The transverse strain of SiGeSn2O8 (Cmmm) was to be brought to −0.833 %, within 0.080 %, by choosing the strain along [001] under uniaxial stress. Each run used PBEsol in VASP. Runs were possible only at -2.4, -1.2, +1.2 and +2.4 %.

At +1.2 %, the first run gave −0.401 %.

The value so far was too high. Since a crystal that is stretched in one direction usually shrinks across it, the next run used +2.4 %, which gave −0.784 %. This was within the tolerance, and the search for −0.833 % ended after two runs.